The task was to identify, among 11 crystals that contain germanium, a crystal with a Debye temperature of 315 K ± 20 K. I calculated candidates one by one using SevenNet-l3i5 in SevenNet. The table below gives the volume per atom of each candidate, taken from earlier calculations.

| candidate | structure | volume per atom (Å³) |
|---|---|---|
| Si3Ge2SnN8 | C2 | 11.3 |
| ZrHfSiGeO8 | I-4m2 | 11.6 |
| ZnIn2GeO6 | R-3 | 11.6 |
| LaRu3SiGe | P6_3/mmc | 17.5 |
| Si7GeC8 | P3m1 | 10.7 |
| SiGeO4 | Cmmm | 8.8 |
| SrAlGaGe2O8 | P3 | 15.4 |
| Cd4Si3GeAs4P4 | P1 | 23.7 |
| ZrHfGe2O8 | Pm | 11.8 |
| RuGe3O8 | Immm | 10.1 |
| Zr4GeO10 | R-3m | 11.0 |

For crystals that contain germanium, earlier results show that a larger volume per atom mostly goes with a lower Debye temperature, and I choose the next candidate on that basis. I started with Si7GeC8 and obtained 891 K. To bring the value down, I picked Cd4Si3GeAs4P4, with a larger volume per atom (23.7 Å³), and got 261 K. Since the value falls short of the target, I took LaRu3SiGe, whose volume per atom is smaller at 17.5 Å³. The result was 322 K. This crystal is the one I was looking for.